We want the strain along [001] under uniaxial stress that brings the volume per atom of LaNi2Ge2 (I4/mmm) to 16.851 Å³, to within 0.006 Å³. Calculations with PBEsol in the unnamed plane-wave code are used to find it. Calculations are available only at the following settings: -1, -0.5, 0, +0.5 and +1 %.

A first run at 0 % yields 16.881 Å³. The next run uses -0.5 %. It was chosen because the value so far is too high and because stretching a crystal usually gives it more volume. The result is 16.852 Å³. That is close enough to 16.851 Å³ to fall within the tolerance, and the search stops after two runs.